We're looking among 12 crystals that contain lithium for one with a density of 5.25 g/cm³, to within 0.10 g/cm³. We work through them one by one, using vdW-DF-C09 in SIESTA 5.4.2. We already have the mean atomic mass for every candidate, listed below.

\begin{tabular}{lrr}
\hline
candidate & structure & mean atomic mass (u) \\
\hline
LiBiSe2 & R-3m & 93 \\
NaLiNb2O6 & R3 & 31 \\
LiScO2 & P6\_3/mmc & 21 \\
SrLi2PbN2 & Fmmm & 56 \\
LiSiNO & Pca2\_1 & 16 \\
Li3Bi & P6\_3/mmc & 57 \\
Li2InAg & F-43m & 59 \\
LiAsBr4 & R-3m & 67 \\
LiMg2Ga & Heusler & 31 \\
LiZnP & half-Heusler & 34 \\
LiMg2Ag & Heusler & 41 \\
LiLaBr4 & R-3m & 78 \\
\hline
\end{tabular}

Earlier results for crystals that contain lithium show that those with a higher mean atomic mass mostly have a higher density. We can use that to guide the choice.

Starting with Li2InAg, the result is 5.70 g/cm³.

The value being too high, the search turns to SrLi2PbN2, which has a lower mean atomic mass (56 u). Its calculated value is 5.29 g/cm³.

That's within the tolerance of the target, so we have found our crystal.